I looked for an electron affinity of 1.20 eV, within 0.10 eV, among 10 films with (010) faces. Each candidate was calculated in turn, using PBE in ABINIT 10.8.3. These are the band gaps from earlier calculations, one per candidate.

```
candidate        crystal structure    film  band gap (eV)
AlGa3AsP3(010)                  Cm   3.9 Å            1.9
CaH2(010)                     Pnma   8.9 Å            3.2
GaAl3N4(010)                    Cm   6.3 Å            2.5
AlGa3As2P2(010)                 Cm   6.0 Å            0.4
Ba2Sn(010)                    Pnma  11.4 Å            0.2
AlGaInP3(010)                   Cm   6.0 Å            0.7
RbAlO2(010)                 Pna2_1   4.0 Å            2.2
CaMgF4(010)                   Cmmm  10.7 Å            5.6
AlGaIn2N4(010)                  Cm   8.4 Å            0.9
Al2Ga2AsP3(010)                 Cm   9.8 Å            1.6
```

Earlier results help here. For films with (010) faces, those with a larger band gap mostly show a smaller electron affinity. So the band gap guides the search. The first run was for RbAlO2(010). It gave an electron affinity of 1.98 eV. The value was too high, so the next candidate needed a larger band gap. CaH2(010) has 3.2 eV. Its result was 1.24 eV. That matches 1.20 eV within the tolerance. This is the one. It took two runs.